This memo sets out a search for the strain along [001] under uniaxial stress giving AlGa3P4 (Pmm2) a minimum direct gap of 1.545 eV within 0.020 eV, using PBE+D3(BJ) calculations in CP2K. Only the settings -3, -2, -1 and 0 % are available for calculation.

The first run, at 0 %, gives 1.690 eV.
Because the first setting was at the edge of the range and its value was too high, the remaining settings all lie in one direction. -2 % follows and returns 1.498 eV.
With the target bracketed by -2 % and 0 %, the next run was made at -1 %: 1.604 eV.
Neither -2 % nor -1 % gives a result within tolerance, although the target of 1.545 eV lies between them and no setting sits between the two. The closer of the pair is -2 %, with 1.498 eV. Interpolating linearly gives an estimate of about -1.6 %.

The runs described above are listed below in the order in which they were carried out.

```
strain (%)  minimum direct gap (eV)
0                             1.690
-2                            1.498
-1                            1.604
```